## Finding the biaxial strain in the (010) plane at which WGeO4 (Pnna) has the desired band gap

This search concerns WGeO4 (Pnna): which biaxial strain in the (010) plane brings its band gap to 1.547 eV, within 0.020 eV? Each run is a calculation with r2SCAN in VASP. Calculations are possible at -1, -0.5, 0, +0.5 and +1 % and at no other settings.

A first run is made at 0 %. It gives 1.424 eV. As the value is below the target and one run cannot show the direction, the next run is at +0.5 %. The result is 1.502 eV.

Drawing a straight line through the last two results places the target at about +0.79 %. The run is made at +1 %, the nearest setting, and gives 1.578 eV. Result: no setting found. The target (1.547 eV) lies between the values from +0.5 % and +1 %, two neighbouring settings, and both miss the tolerance. The closest value is 1.578 eV, from +1 %. A linear estimate between them gives about +0.80 %.